**Selection among crystals that contain phosphorus by band gap**

Which of 12 crystals that contain phosphorus has a band gap of 0.694 eV, within 0.050 eV? The band gap is calculated with PBEsol in FLEUR, one candidate at a time. Structural relaxation preceded the calculations and was done with r2SCAN. Known mean atomic masses of the candidates:

\begin{tabular}{lr}
\hline
candidate & mean atomic mass (u) \\
\hline
Al3As2P (I-4m2) & 43.63 \\
KMgP (P4/nmm) & 31.46 \\
La2P (I4/mmm) & 102.93 \\
Au3PS4 (I-42m) & 93.77 \\
MgCo6P4 (P-6m2) & 45.62 \\
Al2BP3 (P3m1) & 26.28 \\
Al3BP2N2 (P-4m2) & 22.71 \\
AlGa3SbP3 (Pmm2) & 56.35 \\
ZnSnP2 (P-4m2) & 61.51 \\
Sc2In2P3F3 (C2) & 46.95 \\
Ga4PN3 (Pm-3m) & 43.99 \\
ZrP (P6\_3/mmc) & 61.10 \\
\hline
\end{tabular}

For crystals that contain phosphorus, earlier results suggest that a higher mean atomic mass usually comes with a smaller band gap, so the choice follows that trend.

For Al3As2P, chosen first, the result is 1.339 eV. Since the value exceeds the target, we turn to a crystal with a higher mean atomic mass, ZnSnP2 (61.51 u). Its result is 0.483 eV. Joining the last two results by a straight line gives a mean atomic mass of about 57.10 u for the target. Among those left, AlGa3SbP3 is closest, at 56.35 u, and it gives 0.669 eV. This crystal is the one sought, and the search ends.